Among crystals of four elements, a crystal with the wanted maximum zone-centre phonon frequency without LO shift

The task is to find, among 12 crystals of four elements, a crystal with a maximum zone-centre phonon frequency without LO shift of 428.39 cm⁻¹ within 20.00 cm⁻¹. We calculate one candidate after another with SevenNet-l3i5, using SevenNet.

The following table shows the volume per atom of the candidates, which earlier calculations provide.

```json
[
  {"candidate": "LiAg2AsO4", "structure": "I-42m", "volume per atom (Å³)": 13.925},
  {"candidate": "AlGaIn2S6", "structure": "P-6m2", "volume per atom (Å³)": 21.517},
  {"candidate": "Al5Cu2Ag2Rh", "structure": "Cm", "volume per atom (Å³)": 15.897},
  {"candidate": "MgZrAlRu", "structure": "F-43m", "volume per atom (Å³)": 17.317},
  {"candidate": "Y3Sc2InN6", "structure": "Cm", "volume per atom (Å³)": 13.525},
  {"candidate": "HfNbPb2O6", "structure": "I4/m", "volume per atom (Å³)": 14.028},
  {"candidate": "Al2InSb2As", "structure": "P3m1", "volume per atom (Å³)": 30.124},
  {"candidate": "Nb2WCN2", "structure": "Amm2", "volume per atom (Å³)": 11.004},
  {"candidate": "Ba2ScHfO6", "structure": "Fm-3m", "volume per atom (Å³)": 14.927},
  {"candidate": "SiGeSn2O6", "structure": "R3", "volume per atom (Å³)": 14.905},
  {"candidate": "Co2Ru2Si3Ge", "structure": "Pm", "volume per atom (Å³)": 13.145},
  {"candidate": "LaCdCuPt", "structure": "F-43m", "volume per atom (Å³)": 21.123}
]
```

Among crystals of four elements, a larger volume per atom mostly goes with a lower maximum zone-centre phonon frequency without LO shift, according to earlier results. This guides which candidate I pick next.

The first candidate is LiAg2AsO4, and its maximum zone-centre phonon frequency without LO shift is 714.73 cm⁻¹.

With the result above the target, we turn to a larger volume per atom. The candidate AlGaIn2S6 has a volume per atom of 21.517 Å³ and gives 420.20 cm⁻¹.

At 420.20 cm⁻¹, AlGaIn2S6 matches the target of 428.39 cm⁻¹ within the tolerance. In all, we make two runs.